Which of the crystals that contain tin reaches a given mean nearest-neighbour distance

Using PBEsol in VASP, we work through 11 crystals that contain tin, one at a time, in search of a mean nearest-neighbour distance of 2.0407 Å within 0.0300 Å.

The table below lists the known mean atomic mass of every candidate.

```
candidate     structure  mean atomic mass (u)
KLaTiSnO6         F-43m                 44.06
K2SnCl6          P2_1/c                 45.51
MgSn2O5            Cmcm                 42.71
InCuAgSn         Pmn2_1                101.24
NiAg5Sn2             Pm                104.43
HfSn3O8              Cm                 55.22
ZnSnO3             C2/m                 46.42
Si3Ge3Sn4          Imm2                 77.70
HfSnO4             P2/c                 60.20
Hf3SnPb2O9       P4/mmm                 80.84
Cs4Sn3PbCl12      Im-3m                 76.02
```

For crystals that contain tin, earlier results link a higher mean atomic mass to a mostly larger mean nearest-neighbour distance, and the search relies on this link.

We calculate KLaTiSnO6 first and obtain 2.1197 Å.

We continue with MgSn2O5, whose mean atomic mass is lower at 42.71 u, because the last result is too high. This yields 2.0219 Å.

This crystal is the one the search looks for, so it ends here.